Screening crystals that contain nickel by formation energy

The task: find one of 9 crystals that contain nickel whose formation energy is -0.51 eV/atom, within 0.02 eV/atom. We calculate candidates one by one with PBE in the unnamed code. Each candidate comes with a known mean atomic mass, listed below.

```
candidate           mean atomic mass (u)
Al2NiCu (Cm)                          44
Nb3Co2NiSi3 (P3m1)                    60
Ni3Au3Sn2 (R-3m)                     126
CrNiAs (P-62m)                        62
Co2Ni2SiGe3 (Pm)                      60
Fe3Co2Ni (P4/mmm)                     57
NiSi (Pnma)                           43
CoNiW2 (Pmmm)                        121
Co5Ni3Si3Ge5 (Pm)                     57
```

Among crystals that contain nickel, a higher mean atomic mass mostly goes with a higher formation energy, as earlier results show. This guides our next pick. The search begins with Ni3Au3Sn2, at a formation energy of -0.04 eV/atom. We need a lower value, so we move to a lower mean atomic mass. Al2NiCu has 44 u and gives -0.39 eV/atom. The result lies above the target. The next candidate needs a lower mean atomic mass. We take NiSi (43 u) and get -0.51 eV/atom. This crystal meets the target. No further calculation is needed.